The question was at which strain along [100] under uniaxial stress the transverse strain of ZrTiN2O (Cm) comes to 0.311 %, within 0.060 %. I answered it by calculations with PBEsol in VASP. As it stands, we can compute results at -1.6, -0.8, +0.8 and +1.6 % and at no other settings.

The calculation at +1.6 %, the first of the series, gave −0.578 %. It is known that a crystal that is stretched in one direction usually shrinks across it. As the value was too low, the next run used +0.8 %, and the result was −0.299 %. A linear estimate based on the last two runs gives about −0.95 %, so I took the nearest available setting, −0.8 %. It gave 0.315 %. As this is within the tolerance, no further runs were needed. The search took three runs in total.

The following table summarises each run in turn, from first to last.

```
strain (%)  transverse strain (%)
1.6                        −0.578
0.8                        −0.299
−0.8                        0.315
```